### Matching a wanted band gap within crystals that contain nitrogen

The task is to find, among 14 crystals that contain nitrogen, a crystal whose band gap is 4.7 eV within 0.2 eV. Calculations with r2SCAN in VASP treat one candidate after another. A relaxation with PBEsol preceded these calculations and fixed the structures.

The candidates and their known mean atomic masses are as follows.

| candidate | structure | mean atomic mass (u) |
|---|---|---|
| Ge2SiN4 | P2_1/m | 33 |
| SiGeN2O | Cm | 29 |
| TaW2N3 | R32 | 98 |
| ZrNb3C2N2 | P3m1 | 53 |
| Ti2SeN2 | Cmc2_1 | 41 |
| HfNbN2 | Pmmn | 75 |
| Al7BN8 | Cm | 19 |
| Y6ZnSiN8 | Pm | 46 |
| VMoN2 | R-3m | 44 |
| HfTiW2N4O4 | Cm | 60 |
| Ti4Al2CN | P-3m1 | 34 |
| GaInB2N4 | I-4 | 33 |
| Sc9AlIn2N12 | C2/m | 35 |
| AlIn2N3 | Cm | 50 |

Previous work on crystals that contain nitrogen shows that their mean atomic masses and band gaps mostly move in opposite directions, which guides the selection.

For SiGeN2O, calculated first, the result is 4.3 eV. To raise the result, we choose Al7BN8, whose mean atomic mass of 19 u is lower. The calculation gives 4.7 eV. That settles the search: this crystal is the one wanted.